### Screening crystals that contain tellurium by bulk modulus

Among 12 crystals that contain tellurium, we look for one with a bulk modulus of 58.84 GPa within 3.00 GPa, calculating the bulk modulus with PET-OMAD-S in UPET for one candidate at a time. Previous calculations already determine the volume per atom for every candidate, which the table summarises.

```
candidate   structure  volume per atom (Å³)
FeTe2            Pnnm                  20.6
BaPb3Te4        Pm-3m                  35.8
NaLiZn3Te4      F-43m                  27.7
TeO2         P4_32_12                  14.5
Rb2HgSnTe4      I-42m                  35.0
CdHg3Te4        P-43m                  34.5
Ge4Te2SeS        C2/m                  22.9
Be5CdTe3S3       P3m1                  19.5
MoTeO6         P4/mmm                  14.3
CdHg4Te4Se        R3m                  33.4
Mg2ZnCdTe4         P1                  32.2
Cu2HgPbTe4      I-42m                  30.4
```

For crystals that contain tellurium, earlier results link a larger volume per atom to a mostly lower bulk modulus, and the search relies on this link.

The search starts at Be5CdTe3S3, whose bulk modulus is 64.77 GPa. The result is too high. A larger volume per atom points to FeTe2, with 20.6 Å³, and the calculation gives 102.89 GPa. The result for FeTe2 goes against the rule of thumb and away from the target, showing that the volume per atom does not settle the question alone. To bring the result down, we take a crystal with a larger volume per atom, namely Cu2HgPbTe4 at 30.4 Å³. Its result is 46.80 GPa. A linear estimate from the last two results places the target near a volume per atom of 28.3 Å³. The nearest remaining candidate is NaLiZn3Te4 (27.7 Å³), which yields 33.45 GPa. With NaLiZn3Te4, the search moves away from the target instead of toward it, so the volume per atom is not the only factor. We continue with Ge4Te2SeS, whose volume per atom is smaller at 22.9 Å³, because the last result is too low. This yields 58.90 GPa. The value lies within the tolerance, so this is the crystal in question and no further candidates need checking.